### Which thickness of a film with (11-20) faces gives MgZn3Te2S2 (P3m1) the wanted ionisation energy

Finding the thickness of a film with (11-20) faces at which the ionisation energy of MgZn3Te2S2 (P3m1) is 5.517 eV, within 0.020 eV, took several PBE calculations in Quantum ESPRESSO, which I describe below. Runs are possible only at 4.2, 6.3, 8.3 and 10.4 Å, so that is the set of settings to choose from.

My starting point was 10.4 Å, and the result there was 5.288 eV.

With the first run at the very end of the range and its value too low, there was just one direction left to go. 8.3 Å came next and gave 5.464 eV.

Since the last step helped but did not go far enough, I pushed on to 4.2 Å, where the result was 5.762 eV.

The results at 4.2 Å and 8.3 Å lie on either side of the target, so I ran 6.3 Å, which sits between them. It came out at 5.505 eV.

Since this lies within the tolerance, the search was complete after four runs.